Calculations with PBEsol in GPAW 26.7.0 were used to determine the thickness of a film with (001) faces at which NbS2 (I4_1/amd) attains a work function of 5.098 eV, within 0.010 eV. Within this study, runs can be made at 4.8, 7.2, 9.5 and 11.9 Å and at no other setting.

At 4.8 Å, the initial calculation yields 4.952 eV. 7.2 Å was tried next, because the first run, made at the end of the range of settings, gave a value that was too low and left candidates on one side only. It gave 5.060 eV. Because the previous step did not go far enough, the next run was at 9.5 Å. It gives 5.098 eV. Since this result is within the tolerance, no further runs were needed. In total, the search took three runs.